### The net spin moment per atom of crystals of four elements: a search for a wanted value

We now ask which of 13 crystals of four elements has a net spin moment per atom of 1.73 μB, within 0.07 μB. The net spin moment per atom is calculated with PBEsol in GPAW, one candidate at a time. Before these calculations, the structures were relaxed with a different method, PBE.

From earlier calculations, the density of states near the Fermi level of each candidate is already known. The values are listed below.

```json
[
  {"candidate": "TiCoRuW (P4mm)", "DOS within 0.2 eV of the Fermi level (states/eV per atom)": 0.8},
  {"candidate": "Mn2GaAg4Si (R-3m)", "DOS within 0.2 eV of the Fermi level (states/eV per atom)": 0.3},
  {"candidate": "Cs2MnAuCl6 (P-3m1)", "DOS within 0.2 eV of the Fermi level (states/eV per atom)": 0.6},
  {"candidate": "Co2Ni2SiGe (P3m1)", "DOS within 0.2 eV of the Fermi level (states/eV per atom)": 0.8},
  {"candidate": "FeNiPdPt (Pmmm)", "DOS within 0.2 eV of the Fermi level (states/eV per atom)": 0.8},
  {"candidate": "MnCoNiPt (P4mm)", "DOS within 0.2 eV of the Fermi level (states/eV per atom)": 1.5},
  {"candidate": "Mn2FeSnC (P4/mmm)", "DOS within 0.2 eV of the Fermi level (states/eV per atom)": 1.0},
  {"candidate": "MnFeNiPt (Pmmm)", "DOS within 0.2 eV of the Fermi level (states/eV per atom)": 1.1},
  {"candidate": "FeNi4Pd2Pt (P4mm)", "DOS within 0.2 eV of the Fermi level (states/eV per atom)": 1.2},
  {"candidate": "FeCu2SnS4 (I-42m)", "DOS within 0.2 eV of the Fermi level (states/eV per atom)": 0.4},
  {"candidate": "La2VCrO6 (P4/mmm)", "DOS within 0.2 eV of the Fermi level (states/eV per atom)": 0.4},
  {"candidate": "Mn2CdFe4Pb (R-3m)", "DOS within 0.2 eV of the Fermi level (states/eV per atom)": 1.2},
  {"candidate": "NiCu2SnS4 (I-42m)", "DOS within 0.2 eV of the Fermi level (states/eV per atom)": 0.7}
]
```

To choose among the candidates, we use a trend seen in earlier results for crystals of four elements: those with a higher density of states near the Fermi level mostly show a larger net spin moment per atom.

1. For FeNiPdPt, the first crystal we calculate, the net spin moment per atom is 1.18 μB.
2. This is too low, so we turn to a crystal with a higher density of states near the Fermi level: MnFeNiPt, whose density of states near the Fermi level is 1.1 states/eV per atom. It gives 1.77 μB.

That matches the target of 1.73 μB, so this is the crystal we wanted, and the search is complete after two runs.